### Screening crystals of space group R3m for a target maximum zone-centre phonon frequency without LO shift

The goal is to find, among 10 crystals of space group R3m, a crystal with a maximum zone-centre phonon frequency without LO shift of 360.2 cm⁻¹. A deviation of 20.0 cm⁻¹ is accepted. The maximum zone-centre phonon frequency without LO shift of each candidate is computed separately with AM05 in SIESTA. Below, the candidates are listed with their known mean atomic mass.

| candidate | mean atomic mass (u) |
|---|---|
| ZnSiN2 | 30 |
| Si6GeSn | 45 |
| KLaBrN | 68 |
| Ga2O3 | 37 |
| MgZnO2 | 30 |
| ZnSnN2 | 53 |
| ZnGeN2 | 42 |
| SrZrAg2Sn2 | 105 |
| Ga2CS | 46 |
| GaInP2 | 62 |

Among crystals of space group R3m, a higher mean atomic mass mostly goes with a lower maximum zone-centre phonon frequency without LO shift. The search uses this rule to choose the next candidate.

The first candidate is ZnSiN2. Its maximum zone-centre phonon frequency without LO shift comes out as 1005.2 cm⁻¹.

The value is above the target. The next candidate needs a higher mean atomic mass. KLaBrN has 68 u and gives 368.2 cm⁻¹.

The tolerance is met by this crystal. The search took two runs in total.